Which of 9 crystals of space group R-3m has an elastic constant C11 of 89.09 GPa, within 10.00 GPa? The elastic constant C11 is calculated with PET-OMat-S in UPET, one candidate at a time.

From earlier calculations, the mean nearest-neighbour distance is known for every candidate:

| candidate | mean nearest-neighbour distance (Å) |
|---|---|
| LaTaP2Cl2 | 2.613 |
| Sn2TeSe | 3.097 |
| TiNb3N4 | 2.189 |
| LiYTe2 | 3.056 |
| Y4InAgHg2 | 3.182 |
| CoNi6Pd | 2.398 |
| Zr2FeNi3 | 2.598 |
| Al4CuRu | 2.522 |
| MnCo3 | 2.450 |

Among crystals of space group R-3m, a larger mean nearest-neighbour distance has mostly gone with a lower elastic constant C11 in earlier results. The search uses this as a guide.

TiNb3N4 is the first candidate. Its elastic constant C11 is 401.27 GPa. LiYTe2 follows, as its mean nearest-neighbour distance of 3.056 Å is larger and the last result was too high. The result is 67.32 GPa. Zr2FeNi3 follows, as its mean nearest-neighbour distance of 2.598 Å is smaller and the last result was too low. The result is 192.49 GPa. Too high. Next comes LaTaP2Cl2, whose mean nearest-neighbour distance is larger at 2.613 Å, and it gives 82.04 GPa. With the target of 89.09 GPa met within the tolerance, this crystal is the one that was looked for.